Minimum direct gap among crystals that contain magnesium

The aim is to identify, among 13 crystals that contain magnesium, a crystal with a minimum direct gap within 0.100 eV of 0.434 eV. The minimum direct gap is obtained with WC in FLEUR for a single candidate at a time. The crystal structures had previously been relaxed with PBE, and these calculations were made on the relaxed structures. The mean atomic mass is already known for each candidate and is listed below:

```
candidate  structure  mean atomic mass (u)
MgAl2S4       spinel                  29.5
MgO        rock salt                  20.2
CaMg2Sb2       P-3m1                  66.4
Mg3ZnO4       I4/mmm                  25.3
Mg2SeS          P3m1                  39.9
SrMg2P2        P-3m1                  39.6
CaMg2Bi2       P-3m1                 101.3
MgO         wurtzite                  20.2
CsMgCl3     P6_3/mmc                  52.7
MgZnO2          C2/m                  30.4
MgTe       rock salt                  76.0
MgO            Pm-3n                  20.2
MgZn2O3         P3m1                  33.8
```

For crystals that contain magnesium, previous results indicate that the minimum direct gap is mostly smaller where the mean atomic mass is higher. The choice of the next candidate is based on this trend.

The first calculation concerns MgO (Pm-3n), and the result is 2.850 eV. As the result exceeds the target, the next candidate should have a higher mean atomic mass. CaMg2Sb2, with 66.4 u, gives 1.388 eV. A straight line through the preceding two results points to a mean atomic mass of about 96.5 u. The candidate nearest this value is CaMg2Bi2 (101.3 u), for which 0.389 eV is obtained. Since this result is within the tolerance, the crystal in question is the one looked for.